The task is to find which of 12 crystals that contain silicon has a minimum direct gap of 2.06 eV, within 0.20 eV. The minimum direct gap is calculated one candidate at a time with r2SCAN in VASP. The crystal structures themselves had been relaxed beforehand with a different method, LDA. The table below gives the mean atomic mass of each candidate, which was known in advance.

| candidate | mean atomic mass (u) |
|---|---|
| SiO2 (rutile) | 20 |
| Si3N4 (P6_3/m) | 20 |
| Si5Sn3 (R3m) | 62 |
| Si3SnO8 (Cmmm) | 28 |
| Y2HfSiO7 (Cm) | 45 |
| SiSe2O6 (P2_1/c) | 31 |
| MgSiAs2 (Pna2_1) | 51 |
| SiO2 (C222_1) | 20 |
| HfSi4GeN8 (R3m) | 34 |
| SiGe5N8 (I-4) | 36 |
| SiGe9 (R3m) | 68 |
| Si2SnO6 (C222) | 30 |

A helpful pattern from earlier work on crystals that contain silicon is that those with a higher mean atomic mass mostly have a smaller minimum direct gap. We can use that to decide which candidate to try.

The search begins with Si2SnO6. Its minimum direct gap is 4.07 eV. That is too high, so the next candidate should have a higher mean atomic mass: Y2HfSiO7, with a mean atomic mass of 45 u. It gives 5.48 eV. This time the rule of thumb failed: Y2HfSiO7 ended up further from the target. Clearly there is more to it than the mean atomic mass, but the search continues. Since the result is too high, SiGe9 is chosen next for its higher mean atomic mass (68 u). Its calculation yields 0.69 eV. A straight line through the last two results puts the target at a mean atomic mass of about 61 u. Of the crystals left, Si5Sn3 comes nearest (62 u), and it gives 0.20 eV. The result for Si5Sn3 moved away from the target, against the rule of thumb, so the mean atomic mass is not all that counts. The search goes on. Since the value falls short, the next candidate is MgSiAs2, whose mean atomic mass of 51 u is lower. The result is 1.98 eV. This is close enough to the target of 2.06 eV, so the search ends here, after five runs.